The question addressed here is which strain along [111] under uniaxial stress brings the transverse strain of Cs2PdF6 (Fm-3m) to -0.54 %, to within 0.06 %, and it is answered by a series of PET-OMAD-S calculations with UPET. The setup permits computations at -2, -1, +1 and +2 %, and no further settings are included in the series.

A first calculation at -1 % gives a value of 0.29 %.
As the current result is too high and a crystal that is stretched in one direction usually shrinks across it, the search continues on the side this indicates, with +2 %. That run gives -0.56 %.
That is close enough to the target, so the search stops at this point, having taken two runs.
If the runs are interpolated, the setting at which the value is exactly -0.54 % comes to about +1.93 %.